Identification of a crystal with a target change in volume per atom among lanthanum-doped crystals

The aim was to find which of 10 lanthanum-doped crystals has a change in volume per atom of 3.684 % to within 0.200 %. Candidates were calculated one after another with the unnamed plane-wave code at the PBEsol level. For each candidate, the distance to the site's neighbours obtained in earlier calculations is summarized in the table below.

| candidate | crystal structure | defect | mean distance to neighbours (Å) |
|---|---|---|---|
| CaPbH4 | Pmn2_1 | La-doped, cell of 24 atoms | 2.4262 |
| Mg2Zn5O7 | R3m | La-doped, cell of 42 atoms | 2.2544 |
| ScNbO4 | P2/c | La-doped, cell of 24 atoms | 2.3734 |
| ThSi | Pnma | La-doped, cell of 32 atoms | 3.1095 |
| ThPt2 | cubic Laves | La-doped, cell of 24 atoms | 3.2461 |
| Pa | fcc | La-doped, cell of 27 atoms | 3.2535 |
| ThOs2B2 | Fddd | La-doped, cell of 30 atoms | 3.0151 |
| MoO3 | P2_1/c | La-doped, cell of 32 atoms | 2.3389 |
| ThIr2 | cubic Laves | La-doped, cell of 24 atoms | 3.1972 |
| YNi | Pnma | La-doped, cell of 32 atoms | 2.8998 |

The choice of the next candidate was based on earlier results for lanthanum-doped crystals, according to which a larger distance to the site's neighbours is mostly accompanied by a smaller change in volume per atom.

1. The first candidate was La-doped ThSi, for which a change in volume per atom of 0.247 % was obtained.
2. This result is too low, so a crystal with a smaller distance to the site's neighbours was chosen next: La-doped CaPbH4, whose distance to the site's neighbours is 2.4262 Å. It gave 2.129 %.
3. The value being below the target, the next candidate was La-doped Mg2Zn5O7, which has a smaller distance to the site's neighbours (2.2544 Å). It gave 3.611 %.

Agreement within the tolerance was thereby obtained, and the search among the crystals was ended after three runs.